### Finding the biaxial strain in the (001) plane that gives K3SbO4 (P-43n) a target band gap

The task is to find the biaxial strain in the (001) plane at which K3SbO4 (P-43n) has a band gap of 3.280 eV, to within 0.004 eV. The calculations use SCAN in VASP. The crystal structures were relaxed beforehand with a different method, HSE06. Keep in mind that runs are possible only at -4.5, -3, -1.5 and 0 %.

The first run, at 0 %, gives 3.198 eV. The first run used a setting at one end of the range, and its value came out too low. That leaves only settings on one side, so the next run uses -3 %, which gives 3.259 eV. The linear estimate from the two latest results is about -4.0 %. The closest setting to that is -4.5 %, which gives 3.279 eV. That is within the tolerance, and the search ends here.